Which of 12 crystals of space group I-4m2 has a mean nearest-neighbour distance of 2.6890 Å, to within 0.0300 Å? To answer this, the mean nearest-neighbour distance is calculated with PBEsol in VASP for one candidate at a time.

Each candidate is listed below with its mean atomic mass, which does not need to be calculated.

\begin{tabular}{lr}
\hline
candidate & mean atomic mass (u) \\
\hline
ErCoAuB2 & 88.96 \\
BaMgSi3 & 49.18 \\
Ni4CuAgSnSb & 80.83 \\
ScGeSbS4 & 52.51 \\
HfGe2SnO8 & 47.54 \\
MgZn2S3 & 41.87 \\
Zn3Te2Se & 88.39 \\
Mg2HgTe2Se & 97.23 \\
W2Si3C5 & 51.20 \\
GaIn2Sb2As & 102.97 \\
CoNi2Pd & 70.68 \\
Al2In2BN5 & 36.44 \\
\hline
\end{tabular}

Earlier results for crystals of space group I-4m2 show that those with a higher mean atomic mass mostly have a larger mean nearest-neighbour distance, and this guides the choice of candidates. CoNi2Pd is calculated first and gives 2.5283 Å. Since the value falls short of the target, the next candidate should have a higher mean atomic mass. The choice falls on Ni4CuAgSnSb (80.83 u), which gives 2.5583 Å. To raise the result, the search moves to a higher mean atomic mass, selecting ErCoAuB2 (88.96 u). The value obtained is 2.1794 Å. Contrary to the rule of thumb, the calculation for ErCoAuB2 moves the result away from the target, so factors other than the mean atomic mass must play a part. The search continues. To raise the result, the search moves to a higher mean atomic mass, selecting GaIn2Sb2As (102.97 u). The value obtained is 2.6614 Å. Accordingly, this is the crystal that was looked for, and no further candidates need be examined.